At which biaxial strain in the (001) plane does the mean nearest-neighbour distance of TiFe2Sn (Heusler) reach 2.5948 Å, within 0.0010 Å? We answer this with PBEsol calculations in GPAW 26.7.0. The calculations cover only the settings -1, -0.5, 0, +0.5 and +1 %.

We start the search at 0 %, which gives 2.5842 Å. So far the value is too low. Given that stretching a crystal usually moves its atoms apart, the search turns to +0.5 %, where the calculation yields 2.5897 Å.

A linear estimate from the last two runs places the target near +0.96 %. We run at +1 %, the closest available setting, and obtain 2.5954 Å. The result is close enough to the target of 2.5948 Å, so no further run is needed.